## Searching antimony-doped crystals that contain germanium for a wanted substitution energy

We looked for a crystal among 12 antimony-doped crystals that contain germanium whose substitution energy is 0.719 eV, within 0.070 eV, calculating one candidate at a time using SevenNet-l3i5 in SevenNet. The distance to the site's neighbours of each candidate is known from earlier calculations and listed below.

| candidate | crystal structure | defect | mean distance to neighbours (Å) |
|---|---|---|---|
| Si3GePb3C5 | P3m1 | Sb-doped, cell of 36 atoms | 2.1180 |
| Si11Ge5 | Pm | Sb-doped, cell of 32 atoms | 2.6061 |
| GeO2 | P4_2/mnm | Sb-doped, −2% biaxial strain in the (001) plane, cell of 24 atoms | 1.9997 |
| SiGeSn2 | P3m1 | Sb-doped, cell of 32 atoms | 2.8581 |
| Si3Ge4Sn | P-43m | Sb-doped, cell of 32 atoms | 2.6513 |
| Mg2GeSnO6 | R3 | Sb-doped, cell of 40 atoms | 2.0512 |
| ZnGeCS | I2_12_12_1 | Sb-doped, cell of 32 atoms | 2.5643 |
| SiGeSn2O8 | Cmmm | Sb-doped, cell of 48 atoms | 2.0247 |
| Si2GeSn | P3m1 | Sb-doped, cell of 36 atoms | 2.6234 |
| ZrSi2Ge2SnN8 | Pm | Sb-doped, cell of 42 atoms | 2.0208 |
| SiGe | P3m1 | Sb-doped, cell of 24 atoms | 2.5762 |
| GeC | R3m | Sb-doped, cell of 30 atoms | 2.1203 |

Earlier results for antimony-doped crystals that contain germanium show that those with a larger distance to the site's neighbours mostly have a lower substitution energy. This guides the choice of the next candidate.

The search begins with Sb-doped GeC, which gives 1.388 eV.

Above the target, so the search turns to a larger distance to the site's neighbours. For Sb-doped ZnGeCS, with a distance to the site's neighbours of 2.5643 Å, the result is 2.069 eV.

Here Sb-doped ZnGeCS moved the result away from the target, against expectation from the rule of thumb. The distance to the site's neighbours alone does not settle it, and we go on. Since the value is too high, the next candidate should have a larger distance to the site's neighbours. That is Sb-doped Si3Ge4Sn, at 2.6513 Å, and it yields 0.477 eV.

The last two results, joined by a straight line, suggest a distance to the site's neighbours of about 2.6381 Å. The nearest candidate still available is Sb-doped Si2GeSn at 2.6234 Å. It gives 0.185 eV.

Contrary to the rule of thumb, Sb-doped Si2GeSn took the value further from the target. The distance to the site's neighbours is evidently not the only factor, so the search carries on. Since the value is too low, the next candidate should have a smaller distance to the site's neighbours. That is Sb-doped SiGe, at 2.5762 Å, and it yields 0.716 eV.

That matches the target of 0.719 eV, and the search ends with this crystal.